Which of 9 crystals of two elements has a shear modulus of 31 GPa, within 6 GPa? We calculate the shear modulus one candidate at a time with PBEsol+D3(BJ) in SIESTA 5.4.2. For each candidate, the formation energy has already been calculated, and these values are collected in the following table.

| candidate | structure | formation energy (eV/atom) |
|---|---|---|
| GaSb | zinc blende | -0.0748 |
| SiC | P6_3mc | -0.2948 |
| AlSb | zinc blende | -0.0441 |
| SrF2 | fluorite | -4.2200 |
| SiC | zinc blende | -0.2944 |
| InSb | zinc blende | -0.0026 |
| MgO | rock salt | -2.9528 |
| SiC | wurtzite | -0.2906 |
| SiO2 | rutile | -2.8817 |

Earlier results for crystals of two elements show that those with a higher formation energy mostly have a lower shear modulus, and this guided the choice of candidates. The first candidate is SiO2, whose shear modulus comes out as 209 GPa. With the result too high, the search moves to InSb, whose formation energy of -0.0026 eV/atom is higher, and obtains 21 GPa. A linear estimate from the last two results places the target near a formation energy of -0.1557 eV/atom, so we take GaSb, the closest remaining candidate at -0.0748 eV/atom, which yields 32 GPa. With 32 GPa, GaSb meets the target of 31 GPa, and the search ends after three runs.